Finding a crystal of a chosen volume per atom among crystals of four elements

Which of 12 crystals of four elements has a volume per atom of 16.4 Å³, within 0.6 Å³? Candidates are calculated one after another with PBEsol, run in VASP 6.6.1. The candidates, with their known mean atomic mass:

```json
[
  {"candidate": "LaNbCoAu", "structure": "Amm2", "mean atomic mass (u)": 121.9},
  {"candidate": "MgPbTeSe", "structure": "R3m", "mean atomic mass (u)": 109.5},
  {"candidate": "ZrHf2TiN4", "structure": "I-4m2", "mean atomic mass (u)": 69.0},
  {"candidate": "TiSi2GeO8", "structure": "P3m1", "mean atomic mass (u)": 25.4},
  {"candidate": "Cd3TeSeS", "structure": "Pmm2", "mean atomic mass (u)": 96.0},
  {"candidate": "ZrVW2Si4", "structure": "Pm", "mean atomic mass (u)": 77.8},
  {"candidate": "ScTaNb2Mn2", "structure": "Imm2", "mean atomic mass (u)": 86.9},
  {"candidate": "FeCoRuSi", "structure": "F-43m", "mean atomic mass (u)": 61.0},
  {"candidate": "ZrWN2O2", "structure": "Pc", "mean atomic mass (u)": 55.8},
  {"candidate": "AlGa4InN6", "structure": "Cmmm", "mean atomic mass (u)": 42.1},
  {"candidate": "La2ZrPbO6", "structure": "I-42m", "mean atomic mass (u)": 67.2},
  {"candidate": "Sr2CdPdO4", "structure": "P4/mmm", "mean atomic mass (u)": 57.3}
]
```

Previous results for crystals of four elements indicate that a higher mean atomic mass mostly comes with a larger volume per atom. Candidates were chosen with this in mind.

First candidate: LaNbCoAu. Result: 20.3 Å³. Too high. Next comes MgPbTeSe, whose mean atomic mass is lower (109.5 u). Result: 26.9 Å³. The result for MgPbTeSe moved away from the target, against the rule of thumb. So the mean atomic mass is not all that counts. The search continues. Since the last value exceeds the target, a candidate with a lower mean atomic mass is chosen. FeCoRuSi (61.0 u) gives 11.6 Å³. A straight line through the last two points meets the target at a mean atomic mass of about 76.2 u. ZrVW2Si4 is taken as nearest, at 77.8 u, and gives 14.5 Å³. A straight line through the last two results puts the target at a mean atomic mass of about 88.8 u. Of those left, ScTaNb2Mn2 comes nearest (86.9 u) and gives 15.9 Å³. This crystal is the one sought, and the search ends.